## Finding the pressure that gives Pt2SiGe (Pm) the right lattice parameter a

The aim here is to find the pressure at which the lattice parameter a of Pt2SiGe (Pm) reaches 5.7828 Å, within 0.0030 Å. Calculations with PET-MAD-S 1.6 in UPET provide the answer. Runs are available at 0, 2, 4 and 6 GPa and at no other settings.

The first run, at 0 GPa, gives 5.8056 Å.

So far the result is too high. Physics offers a guide here: pressure usually shortens the lattice parameters. Following that hint, the next run uses 2 GPa and yields 5.7820 Å.

With that, the target of 5.7828 Å is met within the tolerance, and two runs turned out to be enough.

Judging by interpolation between the runs, exactly 5.7828 Å lies at around 1.93 GPa.